The aim of this part of the work was to locate the biaxial strain in the (0001) plane for which the volume per atom of GeSn (R-3m) equals 29.22 Å³ within a tolerance of 0.10 Å³. The calculations were carried out with PBEsol in Quantum ESPRESSO 7.5. Since runs are possible only at -1.5, 0, +1.5 and +3 %, the answer is restricted to these values.

Starting at +3 %, we obtain 29.87 Å³. It is known that stretching a crystal usually gives it more volume. As the current result was too high, this pointed to +1.5 % as the next setting, and the run there gave 29.19 Å³. This is close enough to the target of 29.22 Å³ to fall within the tolerance, which ended the search.